For LaSO (Cmce), the biaxial strain in the (010) plane giving a mean nearest-neighbour distance of 2.2652 Å, with a tolerance of 0.0010 Å, was searched for. The calculations were carried out at the PBEsol level using VASP. Runs are available at -3.6, -2.4, -1.2 and 0 % only.

The starting point was 0 %, for which 2.2797 Å was found. So far the result is too high. It is known that stretching a crystal usually moves its atoms apart. Accordingly, -2.4 % is chosen as the next setting, and 2.2647 Å is obtained. This lies within the tolerance, and the search is ended.